The task is to find the biaxial strain in the (001) plane at which SnPbO3 (I4/mcm) has a band gap of 1.42 eV, within 0.02 eV. Calculations with vdW-DF-cx in SIESTA provide the answer. All calculations use geometries relaxed beforehand with HSE06. You can run the calculation only at -1.5, -0.75, 0, +0.75 and +1.5 %.

At 0 %, the first calculation yields 1.55 eV. This lies too high. To learn which way the value moves, a second run at +1.5 % follows, giving 1.38 eV. The target lies between the results at 0 % and +1.5 %, so the next run uses +0.75 %, between the two. It gives 1.48 eV. The target of 1.42 eV lies between the results for +0.75 % and +1.5 %, which are neighbours among the available settings. Neither result falls within the tolerance, so the search ends without a match. The closest is +1.5 % with 1.38 eV, and linear interpolation puts the target at about +1.20 %.